The aim is to find the biaxial strain in the (100) plane at which ZrHfO4 (Pc) has a strain normal to the plane of −0.84 %, to within 0.10 %. Calculations use PBE in VASP. The available runs cover -1.5, -0.75, +0.75 and +1.5 % and no other settings.

The search begins at −1.5 %, which gives 1.11 %.

So far the result is too high. It is known that a crystal that is stretched in a plane usually gets thinner across it. This points to −0.75 % as the next setting, which yields 0.56 %.

Drawing a straight line through the last two points gives about +1.16 %. The nearest setting we can use, +1.5 %, yields −1.08 %.

The target lies between the results at −0.75 % and +1.5 %, so we run at +0.75 %, which lies between them. It gives −0.55 %.

Neither +0.75 % nor +1.5 % meets the tolerance, although the target of −0.84 % lies between their results and the two settings are neighbours. The closest result is −1.08 %, from +1.5 %. Drawing a straight line between both results gives about +1.16 % for the target.